## Finding the share of Si replaced by C that gives Si3Ge4Sn3 (Cm) a chosen lattice parameter a

At which share of Si replaced by C does the lattice parameter a of Si3Ge4Sn3 (Cm) come to 12.44 Å, within 0.07 Å? We answer this with PBE calculations in GPAW. Only the following settings can be computed: 0, 33.3, 66.7 and 100 %.

At 0 %, the first run yields 13.89 Å.

An extreme setting was tried first. The value there is too high. Only one direction is left open. Setting 66.7 % is run next. It yields 13.03 Å.

The last step went the right way but not far enough. So the next run is at 100 %, further on. It gives 12.47 Å.

This matches the target of 12.44 Å within the tolerance. The search ends after three runs.